At which pressure does the heat capacity at 300 K of BeSe (zinc blende) reach 18.68 J/(K·mol of atoms), within 0.07 J/(K·mol of atoms)? LDA calculations in VASP answer this. Calculations are available only at the following settings: 0, 4, 8 and 12 GPa.

At 4 GPa, the first run yields 19.08 J/(K·mol of atoms). Since the value is too high and its trend unknown, a second run is made at 12 GPa. It yields 18.26 J/(K·mol of atoms). The last two runs, joined by a straight line, meet the target at about 7.9 GPa. The run at 8 GPa, the nearest available, gives 18.64 J/(K·mol of atoms). This is within the tolerance, which ends the search after three runs.